# Tuning the net spin moment per atom of Co (fcc): a search over share of Co replaced by Pt

The net spin moment per atom of Co (fcc) is calculated at several values of share of Co replaced by Pt with OFR2 in VASP 6.6.1, until it reaches 0.443 μB to within 0.060 μB. Results can only be obtained for 0, 12.5, 50 and 87.5 %.

Starting at 50 %, the result is 1.119 μB. This lies above the target. To establish the direction, a second run is carried out at 87.5 %, which gives 0.450 μB. As this is within the tolerance around the target, the search ends.